Finding the strain along [100] under uniaxial stress that gives GaAlSb2 (Cm) a chosen band gap

The question here is at which strain along [100] under uniaxial stress the band gap of GaAlSb2 (Cm) reaches 1.120 eV, within 0.010 eV. I answered it with HSE06@PBE calculations in GPAW. The structures used here come from an earlier relaxation with PBEsol. The calculations can only be done at 0, +1.2, +2.4 and +3.6 %.

At 0 %, the first run gives 1.228 eV.

A value above the target at the end of the range leaves only one direction open. The run with +2.4 % comes next and gives 1.123 eV. This is within the tolerance. The search is complete.